Which of 14 films that contain gallium has a band gap of 1.837 eV, to within 0.070 eV? To find out, the band gap is calculated for one candidate at a time with PBE in Quantum ESPRESSO 7.5. For each candidate, the mean nearest-neighbour distance has already been calculated. Those values are as follows.

```
candidate	crystal structure	film	mean nearest-neighbour distance (Å)
AlGaO3(100)	C2/m	20.9 Å	1.8471
AlGaIn2N4(010)	Cm	8.4 Å	1.9547
GaBiO3(001)	C2/m	20.7 Å	2.0490
Ga5As3P2(11-20)	R3m	4.0 Å	2.3725
Li2Y3Ga4(11-20)	–	13 Å, Li at the surface	2.6970
GaP(10-10)	wurtzite	6.7 Å	2.3245
Al2Ga3P5(11-20)	R3m	7.8 Å	2.3543
Al3Ga2As3P2(100)	Imm2	6.0 Å	2.4003
Ga3AsPN(11-20)	P3m1	7.5 Å	2.1624
TiGa3(100)	I4/mmm	9.5 Å	2.7053
MnGaNiAg(110)	P4mm	6.1 Å	2.5268
Ga2In3As5(010)	Cm	4.2 Å	2.5173
ScGaN2(11-20)	P3m1	8.4 Å	1.9748
TiGaSb(100)	Fdd2	4.0 Å	2.6350
```

Earlier results for films that contain gallium show that those with a larger mean nearest-neighbour distance mostly have a smaller band gap, which helps to guide the choice.

1. For TiGa3(100), the first crystal calculated, the band gap is 0.000 eV.
2. The last result is too low. Going to a smaller mean nearest-neighbour distance means GaBiO3(001), with 2.0490 Å, and its result is 1.850 eV.

With that result, the search has found its crystal, after two runs.